## Searching point defects in crystals that contain selenium for a target change in volume per atom

Using rVV10 in the unnamed plane-wave code, the change in volume per atom was computed candidate by candidate to find, among 14 point defects in crystals that contain selenium, one at -0.66 % within 0.10 %. The following table lists the candidates together with their distance to the site's neighbours, taken from earlier calculations.

| candidate | crystal structure | defect | mean distance to neighbours (Å) |
|---|---|---|---|
| SnSb4Se7 | P-3m1 | Bi-doped, cell of 48 atoms | 3.01 |
| W3MoSe8 | P-6m2 | I-doped, cell of 48 atoms | 2.84 |
| GeSnSe2 | Pmn2_1 | Cl-doped, cell of 32 atoms | 2.89 |
| Ge2SeS | Pmn2_1 | N-doped, cell of 32 atoms | 1.96 |
| SiSe2 | Ibam | V-doped, cell of 36 atoms | 2.37 |
| GeSe | Pnma | O-doped, cell of 32 atoms | 2.04 |
| ZrTiSe4 | P2/m | Sb-doped, cell of 24 atoms | 2.88 |
| Zr2HfTe2Se2S2 | C2 | Ta-doped, cell of 27 atoms | 2.67 |
| WMo3Te6Se2 | Imm2 | As-doped, cell of 24 atoms | 2.58 |
| WMo2Te4Se2 | P-6m2 | As-doped, cell of 36 atoms | 2.58 |
| WMoSe2S2 | Pm | Cl-doped, cell of 24 atoms | 2.57 |
| ZrHf2Se4S2 | Cm | Br-doped, cell of 27 atoms | 2.86 |
| NbSnSeS3 | Cm | As-doped, cell of 36 atoms | 2.53 |
| ZrSe3 | P2_1/m | Al-doped, cell of 32 atoms | 2.40 |

Previous results on point defects in crystals that contain selenium showed the distance to the site's neighbours and the change in volume per atom mostly rising together, those with a larger distance to the site's neighbours having a larger change in volume per atom. This guided the search. The calculation for As-doped WMo2Te4Se2, the first candidate, yielded -0.98 %. This result was too low, so a crystal with a larger distance to the site's neighbours was taken next: Ta-doped Zr2HfTe2Se2S2, with 2.67 Å, gave -1.74 %. The calculation for Ta-doped Zr2HfTe2Se2S2 departed from the rule of thumb and moved the result away from the target, showing that more than the distance to the site's neighbours mattered. We continued the search. To raise the result, we selected Cl-doped GeSnSe2, whose distance to the site's neighbours of 2.89 Å was larger, and obtained -0.60 %. The search among crystals ended here, as this candidate matched the target within the tolerance.